The target is a density of 10.10 g/cm³ for CuAg (P4/mmm), to within 0.01 g/cm³. The setting varied is strain along [100] under uniaxial stress, and each run uses PBEsol in Quantum ESPRESSO 7.5. Runs exist for -2, -1, 0, +1 and +2 % only.

The first run, at −2 %, gives 10.19 g/cm³.

Given that stretching a crystal usually lowers its density, and that the present result is too high, the search continues with −1 %. The value there is 10.16 g/cm³.

The last two runs, joined by a straight line, point to roughly +1.0 %. +1 % is the closest setting available and yields 10.13 g/cm³.

A straight line through the last two runs reaches the target at about +3.0 %. The nearest available setting is +2 %, which gives 10.10 g/cm³.

That result meets the target of 10.10 g/cm³ within the tolerance, so no further runs are needed.